The question is which of 9 single layers reaches an electron affinity of 5.21 eV, with a tolerance of 0.10 eV. Candidates are calculated individually with r2SCAN in GPAW. The calculations use geometries relaxed earlier with LDA. Earlier calculations provide the band gap of all candidates. They are collected in the table below.

| candidate | band gap (eV) |
|---|---|
| TiSnS4 | 0.2 |
| ZrHfSeS3 | 1.0 |
| SnSb2Te4 | 0.7 |
| Sc2TeSe2 | 1.3 |
| SnO | 2.7 |
| WMoS4 | 2.0 |
| ZnCd3I8 | 2.8 |
| ZrSnS4 | 0.6 |
| HfSnS4 | 0.7 |

The candidates are single layers. For such single layers, earlier results link a larger band gap with a smaller electron affinity in most cases. The choice relies on this link.

1. For the first candidate, HfSnS4, the electron affinity comes out as 6.15 eV.
2. Since the value is above the target, a crystal with a larger band gap is chosen next. This is Sc2TeSe2 (1.3 eV), which gives 4.60 eV.
3. Fitting a straight line to the last two points gives a target band gap near 1.1 eV. ZrHfSeS3, with 1.0 eV, is the nearest candidate left and gives 5.25 eV.

The result matches the target of 5.21 eV within the tolerance, so this crystal is the one sought.